Which of 9 crystals of four elements has a band gap of 2.2 eV, within 0.1 eV? I calculated the band gap with GLLB-SC in GPAW, one candidate at a time. I had relaxed the crystal structures with r2SCAN before these calculations.

Below, each candidate is listed with its known mean atomic mass.

```
candidate	structure	mean atomic mass (u)
TiSi2GeO8	P-1	25.39
MgZnHgTe3	Imm2	112.18
Mg2SiGeP4	I-4	34.15
Zn2SiSnN4	Pc	41.70
HfTiSi2S8	I-4m2	44.92
ZrTiPd2Sn2	P-4m2	98.23
MgPbSeS	Pmm2	85.63
Mg2Cd4Se3S3	P3m1	69.28
MgGeAsP	I2_12_12_1	50.71
```

I relied on a trend seen in earlier results for crystals of four elements: where the mean atomic mass is higher, the band gap mostly falls.

My first calculation was for TiSi2GeO8. The result is 3.9 eV. That is too high, so I turned next to a crystal with a higher mean atomic mass: MgPbSeS, whose mean atomic mass is 85.63 u. It gives 1.7 eV. A straight line through the last two results puts the target at a mean atomic mass of about 71.94 u. Of the remaining candidates, Mg2Cd4Se3S3 comes nearest, at 69.28 u. It gives 2.2 eV. This crystal meets the target of 2.2 eV, and I ended the search here.